## Screening of crystals of four elements for a chosen band gap

One at a time, 17 crystals of four elements are calculated with HSE06@PBE in GPAW 26.7.0 until one gives a band gap of 1.622 eV within 0.200 eV. Geometry relaxation had been carried out with PBE before these calculations. Each candidate's mean atomic mass, available beforehand, is tabulated below.

| candidate | structure | mean atomic mass (u) |
|---|---|---|
| Cs2RbInF6 | Fm-3m | 58.0 |
| Li2Zn2AsP | R3m | 41.8 |
| ZrCdB2O6 | R-3 | 32.1 |
| LuAlSi2O7 | C2/m | 33.6 |
| YAlGaN3 | Cc | 37.9 |
| MgCd2HgSe4 | Pmm2 | 95.7 |
| Sr2LaRuO6 | R-3 | 51.1 |
| ZnCd3SeS3 | Pmm2 | 72.2 |
| Si4Ge3CO16 | C2 | 24.9 |
| LuAl2BiO6 | R3 | 53.4 |
| SrCaSn2O6 | I-42m | 46.1 |
| GaTlTeSe | C2 | 120.2 |
| Tl12Br8NF | P4/m | 142.0 |
| Cs2YAgF6 | Fm-3m | 57.7 |
| ZrHf2SnO8 | I-42m | 57.9 |
| Ba2Hf2H3N3 | P-4m2 | 67.7 |
| BaCaZr2O6 | I-42m | 45.6 |

Guided by earlier results for crystals of four elements, in which a higher mean atomic mass mostly accompanies a smaller band gap, the search picks candidates accordingly.

Starting with Sr2LaRuO6 yields 2.319 eV. Next is Cs2RbInF6, whose mean atomic mass of 58.0 u is higher. Its result is 7.351 eV. With Cs2RbInF6, the rule of thumb based on mean atomic mass fails, and the result moves away from the target. The search continues. A higher mean atomic mass is needed, and Tl12Br8NF (142.0 u) is calculated next, returning 1.685 eV. Since this agrees with the target of 1.622 eV, the search ends with this crystal.